### A target longitudinal speed of sound among crystals of space group Cmcm

Calculations with PET-OMat-S in UPET are used to find which of 10 crystals of space group Cmcm has a longitudinal speed of sound of 3.46 km/s, within 0.20 km/s. They are made for one candidate at a time. For every candidate the mean atomic mass is already known, and the table below lists it.

```
candidate,mean atomic mass (u)
NaPdSi2,46.40
Co3SiGe,55.50
CaSi6,29.80
K4Sb3,74.52
FeAsO4,32.46
Fe2CoNi,57.33
K4Bi3,111.90
ZrV2C,51.28
K4As3,54.45
HgPdSi2,90.80
```

Within crystals of space group Cmcm, earlier results show a higher mean atomic mass mostly paired with a lower longitudinal speed of sound, and this is what guides the choice here. The search starts with ZrV2C. Its longitudinal speed of sound is 7.13 km/s. The result lies above the target. We therefore turn to a crystal with a higher mean atomic mass, namely K4Bi3 (111.90 u), and obtain 2.31 km/s. A linear estimate from the last two results places the target near a mean atomic mass of 97.44 u. The closest candidate left is HgPdSi2, with 90.80 u. It yields 3.43 km/s. The result meets the target of 3.46 km/s within the tolerance, and this crystal is the one sought.